Among 10 crystals of space group P3m1 that contain sulfur, we looked for a crystal with an effective electron mass of 0.828 mₑ, within 0.010 mₑ. Each candidate was calculated separately with GFN1-xTB in tblite.

We started from the minimum direct gap of the candidates, which earlier calculations had already provided, as given below.

```
candidate	minimum direct gap (eV)
W2Se3S	1.667
W4Se7S	1.383
W4TeS7	1.163
W3MoSe2S6	0.845
WMo3TeS7	1.073
W4SeS7	1.494
W2Mo2TeS7	0.724
W3MoSe4S4	0.988
W2MoSe2S4	1.324
W2Mo2SeS7	1.273
```

The choice of the next candidate followed earlier results for crystals of space group P3m1 that contain sulfur, in which a larger minimum direct gap was mostly accompanied by a smaller effective electron mass. We started with WMo3TeS7, which gave 0.849 mₑ. Since the value was too high, the next candidate had a larger minimum direct gap. This was W4TeS7, with a minimum direct gap of 1.163 eV, and it gave 0.926 mₑ. W4TeS7 did not follow the rule of thumb, and its result ended further from the target. The minimum direct gap therefore did not fully decide the outcome, and we carried on. Because the last result was too high, W4Se7S, with a larger minimum direct gap of 1.383 eV, was calculated next and gave 0.695 mₑ. A linear estimate based on the last two results gave a minimum direct gap of about 1.256 eV. W2Mo2SeS7, with 1.273 eV, came nearest of the candidates left and gave 0.879 mₑ. A straight line through the last two results put the target at a minimum direct gap of about 1.303 eV. Of the candidates left, W2MoSe2S4 came nearest, at 1.324 eV, and it gave 0.832 mₑ. The search ended with W2MoSe2S4, whose result of 0.832 mₑ met the target. It had taken five runs.